The target here is a minimum direct gap of 5.03 eV for AlB3N4 (Pmm2), accepted within 0.01 eV. Runs at different values of the pressure are calculated with GLLB-SC in GPAW 26.7.0 until one meets it. The calculations start from structures that were relaxed earlier with PBE+D3(BJ). Calculations are possible at 0, 0.5, 1, 1.5 and 2 GPa. Settings in between these values are not covered.

A first run is made at 0 GPa. It gives 5.21 eV. With the first run at the edge of the available settings already too high, the search can only continue in one direction. It proceeds to 1 GPa, where the result is 5.12 eV.

A straight line through the last two runs reaches the target at about 2.00 GPa. The nearest available setting is 2 GPa, which gives 5.03 eV. That is close enough to the target of 5.03 eV, and the search stops after three runs.